To find the biaxial strain in the (001) plane at which RuO2 (rutile) has a mean nearest-neighbour distance of 1.896 Å, within 0.004 Å, a series of PBEsol calculations was run in the unnamed plane-wave code. Runs can be performed at -3, -1.5, 0, +1.5 and +3 %, and at no settings in between.

A first calculation at 0 % returns 1.933 Å. At this point the result is too high. It is known that stretching a crystal usually moves its atoms apart. This points the search toward -3 %, where the value is 1.895 Å. Since this falls within the tolerance, the search is finished.